### Searching crystals of four elements for a wanted maximum zone-centre phonon frequency without LO shift

Which of these 10 crystals of four elements has a maximum zone-centre phonon frequency without LO shift of 575.85 cm⁻¹, within 10.00 cm⁻¹? I answered this with PET-OMat-S calculations in UPET, one candidate after another. For reference, here is the volume per atom of every candidate from earlier calculations.

```
candidate    structure  volume per atom (Å³)
Ti3Mn3InAs        Amm2                 15.36
Al2Ni2PtRu        P4mm                 12.93
Co2PtIrSi4          Pm                 13.28
Ti3Mo2C2N3         R3m                 10.01
Al4SbAsP2          R3m                 23.62
TiCrWN3          P-3m1                  9.55
Y2Fe3Ru3Si4       P2/m                 15.13
GaInBiP            R3m                 29.77
CoPtSiGe        P2_1/m                 14.30
Mg2Zn2HgTe5        R3m                 32.98
```

Earlier results for crystals of four elements show that those with a larger volume per atom mostly have a lower maximum zone-centre phonon frequency without LO shift. I use this to guide the choice.

The first run, on Al4SbAsP2, gives 422.11 cm⁻¹.

Too low, so I move to a smaller volume per atom and pick Co2PtIrSi4 (13.28 Å³). The result is 422.22 cm⁻¹.

To bring the value up I go to a smaller volume per atom: TiCrWN3 at 9.55 Å³ gives 574.65 cm⁻¹.

This crystal meets the target within the tolerance, and I stopped after three runs.